Using PBEsol in the unnamed code, we search for the biaxial strain in the (0001) plane at which the volume per atom of TiAg3 (P6_3/mmc) equals 16.644 Å³ to within 0.040 Å³. We should keep in mind that runs are possible only at -2, -1, 0, +1 and +2 %.

The first run, at +2 %, gives 17.067 Å³.

So far the result is too high. Physics tells us that stretching a crystal usually gives it more volume, and following that hint we move to +1 %, where the value comes out at 16.862 Å³.

A linear estimate from the last two runs places the target near -0.1 %. The nearest setting we can use is 0 %, and there the calculation gives 16.653 Å³.

Since this is within the tolerance of the target, the search ends at this point.